To find the biaxial strain in the (110) plane at which SnO2 (rutile) attains a maximum zone-centre phonon frequency without LO shift of 787.63 cm⁻¹, within 5.00 cm⁻¹, we performed a series of PET-MAD-S 1.6 calculations with UPET. Since runs are possible only at -2.4, -1.2, 0, +1.2 and +2.4 %, the answer is restricted to these values.

We began at 0 %, where the calculation yields 759.51 cm⁻¹. With the value below the target and only one run available, we probed the dependence with a calculation at -1.2 %, which gives 785.66 cm⁻¹. This value lies within the tolerance, so the search was complete after two runs.